Sought among 13 crystals of space group Pmm2 that contain sulfur: a volume per atom of 21.363 Å³, within 0.300 Å³. Candidates are calculated one at a time with PET-OMAD-S in UPET.

Each candidate with its mean atomic mass, known beforehand:

| candidate | mean atomic mass (u) |
|---|---|
| ZnCdHg2Se2S2 | 100 |
| MgCdTeS | 74 |
| CdHgTeS | 118 |
| LiScTeS | 53 |
| GePbTeS | 110 |
| MgZr2PbS6 | 61 |
| PbSnS2 | 98 |
| SnPbTeS | 121 |
| Mg2ScCuS4 | 36 |
| Zn6Te2SeS3 | 69 |
| ZnHg3Se2S2 | 111 |
| Zn2Hg2Te2SeS | 112 |
| HgPbTeS | 142 |

In earlier results for crystals of space group Pmm2 that contain sulfur, mean atomic masses and volumes per atom mostly rise together: a higher mean atomic mass usually means a larger volume per atom. This guides the choice.

The first candidate, MgCdTeS, gives 28.286 Å³.

The result is too high, which points to a lower mean atomic mass. The next candidate is therefore Mg2ScCuS4, with a mean atomic mass of 36 u, and it gives 21.475 Å³.

This crystal is the one looked for, and the search ends here.